Finding the biaxial strain in the (001) plane that gives FeCoB (Ima2) a set density

Find, with LDA in Quantum ESPRESSO, the biaxial strain in the (001) plane that gives FeCoB (Ima2) a density of 8.32 g/cm³ within 0.01 g/cm³. The search is restricted to the settings -1.5, -0.75, 0, +0.75 and +1.5 %.

First, at +1.5 %, the result is 8.25 g/cm³.

Stretching a crystal usually lowers its density. With the value too low, the search moves to +0.75 %, which gives 8.32 g/cm³.

The result is close enough to 8.32 g/cm³, so the search is complete after two runs.